# Minimum direct gap of AlGaPN (P3m1) as a function of thickness of a film with (11-20) faces

Calculations with RPBE in Quantum ESPRESSO were run to find the thickness of a film with (11-20) faces that brings the minimum direct gap of AlGaPN (P3m1) to 2.487 eV, within 0.070 eV. Structural relaxation preceded the calculations and was done with PBEsol. Runs are restricted to 3.5, 5.2, 6.9 and 8.6 Å, and no intermediate settings can be computed.

A first run at 6.9 Å results in 1.630 eV. One run leaves the direction open, and the value is too low. The second run, at 8.6 Å, gives 1.208 eV. The last step went the wrong way, so the next run is at 5.2 Å, on the other side. It gives 1.716 eV. Since the last step did not go far enough, 3.5 Å is tried next, giving 2.526 eV. With this, the search is complete after four runs.

Listed in the following table are all runs, in the order they were made.

| thickness (Å) | minimum direct gap (eV) |
|---|---|
| 6.9 | 1.630 |
| 8.6 | 1.208 |
| 5.2 | 1.716 |
| 3.5 | 2.526 |